This report tracks a search: we vary the pressure for CdPb4Te5 (C2/m) until its lattice parameter c reaches 10.82 Å within 0.02 Å, calculating with PET-OMat-S in UPET 0.3.1. At present the workflow accepts just the settings 0, 1.5, 3, 4.5 and 6 GPa.

We start at 0 GPa and get 11.24 Å. The current value is too high, and pressure usually shortens the lattice parameters. The next run therefore uses 3 GPa and returns 11.00 Å.

We move in the right direction but fall short, so the next run is at 4.5 GPa, further on. It yields 10.91 Å. A linear estimate from the last two runs puts the target near 6.0 GPa. We run the nearest available setting, 6 GPa, and get 10.83 Å. This is within the tolerance, so the search ends.